A Fermi velocity of 4.0 ×10⁵ m/s, within 0.1 ×10⁵ m/s, is the target for a search among 9 crystals of space group Fmmm. The calculations use PBE in VASP, one candidate after another. For each candidate, the mean atomic mass is already available:

| candidate | mean atomic mass (u) |
|---|---|
| Fe2Ru | 70.9 |
| TiMo2 | 79.9 |
| TaMo2 | 124.3 |
| NbW2 | 153.5 |
| AgW2 | 158.5 |
| Ta2Mo | 152.6 |
| FeMo2 | 82.6 |
| W2Mo | 154.5 |
| TiW2 | 138.5 |

The search is guided by a trend seen in earlier results for crystals of space group Fmmm: where the mean atomic mass is higher, the Fermi velocity is mostly higher as well.

For the first candidate, TaMo2, the Fermi velocity comes out as 7.3 ×10⁵ m/s.

Since the value lies above the target, Fe2Ru is chosen next for its lower mean atomic mass of 70.9 u. It yields 3.3 ×10⁵ m/s.

A straight line through the last two results puts the target at a mean atomic mass of about 80.2 u. Of the crystals left, TiMo2 comes nearest (79.9 u) and gives 4.5 ×10⁵ m/s.

The search ends without a match. From the results so far and the rule that guided the search, the wanted crystal should have a mean atomic mass between 70.9 u and 79.9 u, yet no untried candidate falls in that range. The closest result was 4.5 ×10⁵ m/s, for TiMo2.